**Data on Zr2BrN2Cl (Pmm2): biaxial strain in the (001) plane and the resulting density**

This section records a search for the biaxial strain in the (001) plane that brings the density of Zr2BrN2Cl (Pmm2) to 4.31 g/cm³, with a tolerance of 0.01 g/cm³. All runs use MACE-MPA-0+D3(BJ) in MACE 0.3.16. Calculations are available only at the following settings: -0.8, 0, +0.8 and +1.6 %.

At 0 %, the first run yields 4.37 g/cm³.

The next run uses +0.8 % and gives 4.34 g/cm³. This choice follows from the value so far being too high, since stretching a crystal usually lowers its density.

A linear estimate from the last two runs puts the target at about +1.60 %. The closest setting available is +1.6 %, and it gives 4.31 g/cm³.

This value is acceptable, being within the tolerance, and the search concludes with three runs in all.